# Searching among crystals of three elements for a target minimum direct gap

We search 9 crystals of three elements for one with a minimum direct gap of 2.69 eV to within 0.09 eV. Candidates are calculated one after another using LDA in CP2K 2026.2. The calculations start from structures that had been relaxed with PBEsol. Each candidate's mean atomic mass is available beforehand and is shown below.

```json
[
  {"candidate": "ZnSnO3 (R-3)", "mean atomic mass (u)": 46.42},
  {"candidate": "Zn3SeS2 (P31m)", "mean atomic mass (u)": 56.54},
  {"candidate": "CdAl2O4 (spinel)", "mean atomic mass (u)": 32.91},
  {"candidate": "Y5InN6 (C2/m)", "mean atomic mass (u)": 53.62},
  {"candidate": "ScGaO3 (C2/c)", "mean atomic mass (u)": 32.54},
  {"candidate": "Zn2HgTe3 (P3m1)", "mean atomic mass (u)": 119.02},
  {"candidate": "Pb5Te2S3 (R-3m)", "mean atomic mass (u)": 138.74},
  {"candidate": "InAlN2 (R3m)", "mean atomic mass (u)": 42.45},
  {"candidate": "Sc2GaN3 (P-3m1)", "mean atomic mass (u)": 33.61}
]
```

The choice of the next candidate follows a tendency seen in earlier results for crystals of three elements, where a higher mean atomic mass mostly goes with a smaller minimum direct gap.

The first candidate is Pb5Te2S3, with a minimum direct gap of 0.35 eV.

Since the result is too low, the next candidate should have a lower mean atomic mass. We choose CdAl2O4, with 32.91 u, and obtain 2.71 eV.

This crystal matches the target of 2.69 eV within the tolerance and is the one that was looked for.